For ZnTe (zinc blende), the aim is a density of 7.0 g/cm³ within 0.1 g/cm³. The share of Zn replaced by Hg is varied, and each setting is calculated with PBE in ABINIT. The available settings for this search are 0, 25, 50 and 75 %, so the answer has to be taken from these alone.

Starting at 25 %, we obtain 6.0 g/cm³. The value is below the target. Since one run alone does not indicate the direction, we try 50 %, which gives 6.6 g/cm³. Drawing a straight line through the two most recent points gives roughly 67 % for the target. The closest setting we can use is 75 %, and it yields 7.0 g/cm³. Since this matches the target of 7.0 g/cm³ within the tolerance, no further runs are needed.